**Finding the biaxial strain in the (100) plane that gives Si7Ge9 (Pm) a chosen strain normal to the plane**

The target is a strain normal to the plane of −1.29 % for Si7Ge9 (Pm), within 0.10 %, and the variable to adjust is the biaxial strain in the (100) plane. Each run was a calculation with Tersoff in LAMMPS 22 Jul 2025. It should be said that runs could only be carried out at -2.4, -1.2, +1.2 and +2.4 %, and no intermediate settings were considered.

A first run was made at −2.4 %, and the result is 1.39 %. It is known that a crystal that is stretched in a plane usually gets thinner across it. As the result up to this point was too high, this pointed towards −1.2 %, which gave 0.68 %. A linear estimate based on the last two runs gives about +2.1 %. The nearest available setting is +2.4 %, and there the result is −1.29 %. This lies close enough to the target of −1.29 %, and the search was therefore stopped after three runs.